The question addressed here is at which biaxial strain in the (0001) plane the density of states near the Fermi level of ZrReTeS3 (P3m1) reaches 0.93 states/eV per atom, within 0.01 states/eV per atom, and it is answered by PBE+D3(BJ) calculations in VASP. Calculations are available only at -1.2, 0, +1.2 and +2.4 %, so the answer can be given only in terms of these settings.

The first run, at 0 %, gives 0.88 states/eV per atom. The result falls short of the target, and because one run gives no indication of direction, a second run at +2.4 % is needed. It returns 0.72 states/eV per atom. A linear estimate based on the last two runs puts the target near −0.8 %. Since the closest setting available is −1.2 %, the run is made there, with a result of 0.94 states/eV per atom. The result is thus within the tolerance, which concludes the search after three runs.

All of the calculations mentioned in this section are gathered in the following table, which preserves the order in which they were made.

\begin{tabular}{lr}
\hline
strain (\%) & DOS within 0.2 eV of the Fermi level (states/eV per atom) \\
\hline
0 & 0.88 \\
2.4 & 0.72 \\
-1.2 & 0.94 \\
\hline
\end{tabular}